## Finding the pressure that gives La2MoSbSe2 (P-4m2) a chosen lattice parameter c

At which pressure does the lattice parameter c of La2MoSbSe2 (P-4m2) reach 9.531 Å, within 0.010 Å? Calculations with PBE in Quantum ESPRESSO 7.5 answer this. Only the settings 0, 1, 2 and 3 GPa are available for runs.

A first run is made at 0 GPa. It gives 9.664 Å. It is known that pressure usually shortens the lattice parameters. As the value obtained so far is too high, the search moves to 2 GPa, and the result there is 9.533 Å. This is close enough to the target to fall within the tolerance, and the search finishes with two runs.